**Exercise: finding a target band gap among crystals of space group Pmmn**

Which of 10 crystals of space group Pmmn has a band gap of 0.616 eV, to within 0.090 eV? The band gap is calculated for one candidate at a time, with LDA in GPAW. The geometries come from an earlier relaxation with PBE. For every candidate, the mean atomic mass is already known and is given in the following table.

| candidate | mean atomic mass (u) |
|---|---|
| HfTiO4 | 48 |
| Ta2O5 | 63 |
| NbNi2Ge | 71 |
| ZrHfSe4 | 98 |
| ZrHfS4 | 66 |
| ZrHfO4 | 56 |
| Cu3Sn | 77 |
| TiNi2Ge | 59 |
| HfGeO4 | 53 |
| SnPbTeS | 121 |

Earlier results for crystals of space group Pmmn show that those with a higher mean atomic mass mostly have a smaller band gap, and we use this to guide the choice.

The first candidate is Cu3Sn, whose band gap comes out at 0.000 eV.

This is too low, so the next candidate should have a lower mean atomic mass: ZrHfS4, with 66 u. It gives 0.631 eV.

As this falls within the tolerance, the search ends with this crystal, after two runs in total.